### Finding the biaxial strain in the (111) plane that gives AlF3 (ReO3 type) a chosen minimum direct gap

Our task is to find the biaxial strain in the (111) plane for which the minimum direct gap of AlF3 (ReO3 type) comes to 8.200 eV, allowing a deviation of 0.020 eV. The calculations are done with PBE in GPAW. Keep in mind that a different method, PBEsol, was used to relax the crystal structures before these calculations were done. The available settings are -0.75, 0, +0.75 and +1.5 %. Any answer therefore has to be one of these values.

A first run at 0 % returns 8.455 eV.

The value is too high so far. Since one result says nothing about the direction, we try a second setting, +0.75 %, and obtain 8.325 eV.

From a linear estimate based on the last two runs, about +1.47 % should reach the target. The closest setting available is +1.5 %, giving 8.192 eV.

This meets the target within the tolerance, and the search stops here. All together, three runs were made.